Out of 8 crystals of space group Fmmm, we want the one with a band gap of 0.9 eV, within 0.2 eV. Candidates are calculated in turn with PBE, using CP2K. The crystal structures were relaxed beforehand with r2SCAN, a different method from the one used here. This table gives the known mean atomic mass for every candidate.

```
candidate	mean atomic mass (u)
HfSiGe2Sn4O16	45.1
ZrW6	170.6
SnSiO4	35.1
TiW6	164.4
LaTaN2O	72.8
SiGeO4	27.5
HfSiO4	45.1
Sc2AlIn3N6	45.4
```

We can use what is known for crystals of space group Fmmm. In earlier results, those with a higher mean atomic mass mostly had a smaller band gap, so that is how we pick. The first candidate is SiGeO4, and its band gap comes out as 4.1 eV. Since that is too high, we choose TiW6, with a higher mean atomic mass of 164.4 u, and obtain 0.0 eV. Since that is too low, we choose LaTaN2O, with a lower mean atomic mass of 72.8 u, and obtain 0.8 eV. So this crystal is the one we were looking for.